Finding a crystal with a chosen Debye temperature among crystals of three elements

Calculations with PET-OMAD-S in UPET 0.3.1 are used to find, among 11 crystals of three elements, one whose Debye temperature is 229.60 K within 20.00 K. Candidates are taken one at a time. Earlier calculations provide the mean nearest-neighbour distance of every candidate, as listed in the following table.

| candidate | structure | mean nearest-neighbour distance (Å) |
|---|---|---|
| LuCuS2 | P3m1 | 2.362 |
| LaHfN2 | R-3m | 2.340 |
| Ta2MoB6 | R-3m | 1.975 |
| ZnHg3Te4 | P-43m | 2.714 |
| Sc3Au2Rh | P-3m1 | 2.790 |
| LiMgP | half-Heusler | 2.585 |
| In2CS | P3m1 | 2.276 |
| AuSbS2 | R-3m | 2.685 |
| NbV2Si6 | C222 | 2.488 |
| In2PdPt | C2/m | 2.780 |
| LaAgSb2 | P4/nmm | 3.025 |

In earlier results for crystals of three elements, a lower Debye temperature was mostly found where the mean nearest-neighbour distance was larger. This relation, limited to crystals of three elements, is used to select candidates.

The first calculation, for LaHfN2, yields 416.92 K. Since the result exceeds the target, LiMgP is chosen next for its larger mean nearest-neighbour distance of 2.585 Å. Its value is 578.12 K. The result for LiMgP moved away from the target, against the rule of thumb, so mean nearest-neighbour distance is not all that counts. The search continues. Since the result exceeds the target, LaAgSb2 is chosen next for its larger mean nearest-neighbour distance of 3.025 Å. Its value is 214.56 K. Being within the tolerance, this crystal satisfies the search, and no further candidates are examined.